Target: a Fermi velocity of 6.13 ×10⁵ m/s (tolerance 0.01 ×10⁵ m/s) for Ti2CN (R-3m), adjusted through the pressure. Method: optB86b-vdW, VASP. The structures used in these calculations had previously been relaxed with PBEsol. The computed settings are restricted to 0, 2.5, 5, 7.5 and 10 GPa.

The first run, at 0 GPa, gives 6.03 ×10⁵ m/s. An end setting was used first and its value is too low. Only one side is left to search, and 2.5 GPa comes next, with 6.08 ×10⁵ m/s.

A straight line through the last two runs reaches the target at about 5.0 GPa. The nearest available setting is 5 GPa, which gives 6.13 ×10⁵ m/s. The result agrees with the target of 6.13 ×10⁵ m/s within the tolerance, so no further runs were made.

Table of all runs, in order of execution:

```
pressure (GPa),mean Fermi velocity (×10⁵ m/s)
0,6.03
2.5,6.08
5,6.13
```